### Screening of films with (11-20) faces for a target surface energy

Which of 12 films with (11-20) faces has a surface energy of 0.746 J/m², within 0.100 J/m²? Candidates are calculated one after another with MACE-MPA-0, run in MACE. Earlier calculations give the following values of mean nearest-neighbour distance for the candidates.

| candidate | crystal structure | film | mean nearest-neighbour distance (Å) |
|---|---|---|---|
| HfBe2(11-20) | P6/mmm | 11.3 Å | 2.3289 |
| AgSnBi(11-20) | R-3m | 9.0 Å | 2.8854 |
| Li2SnN2(11-20) | P-3m1 | 4.9 Å | 2.0805 |
| InNiAuSn(11-20) | P3m1 | 6.3 Å | 2.6059 |
| SrIn2SbP(11-20) | P6_3mc | 6.6 Å | 2.7610 |
| HfTiC2(11-20) | R-3m | 6.4 Å | 2.0677 |
| Ag2F(11-20) | CdI2 type | 7.6 Å | 2.4598 |
| ZrTiNbN3(11-20) | P3m1 | 7.7 Å | 2.0906 |
| MgZn3O4(11-20) | P3m1 | 8.1 Å | 1.9498 |
| Al3AsP2(11-20) | P3m1 | 9.8 Å | 2.3550 |
| HfTaC2(11-20) | R-3m | 6.4 Å | 2.1222 |
| AlNiCu2(11-20) | R-3m | 6.5 Å | 2.4735 |

Earlier results for films with (11-20) faces show that those with a larger mean nearest-neighbour distance mostly have a lower surface energy. This was used to guide the choice. The search starts with AgSnBi(11-20), for which a surface energy of 0.357 J/m² is obtained. The value lies below the target. A smaller mean nearest-neighbour distance is therefore sought, and InNiAuSn(11-20), at 2.6059 Å, gives 0.773 J/m². This crystal matches the target, so the search is stopped. Total: two runs.